## Tuning the mean nearest-neighbour distance of FeNi (WC type) by thickness of a film with (11-20) faces

We search for the thickness of a film with (11-20) faces that brings the mean nearest-neighbour distance of FeNi (WC type) to 2.3787 Å. The tolerance is 0.0020 Å. All runs use PBEsol in VASP 6.6.1. Runs are possible only at 3.7, 4.9, 6.2 and 7.4 Å.

The first run, at 7.4 Å, gives 2.4114 Å. The first run sat at the edge of the available settings. Its value came out too high. All remaining candidates lie on one side, and 6.2 Å is next. It yields 2.4081 Å. That step helped, but not enough. We go on to 3.7 Å. There the value is 2.3780 Å. This is close enough to the target of 2.3787 Å. The search is complete.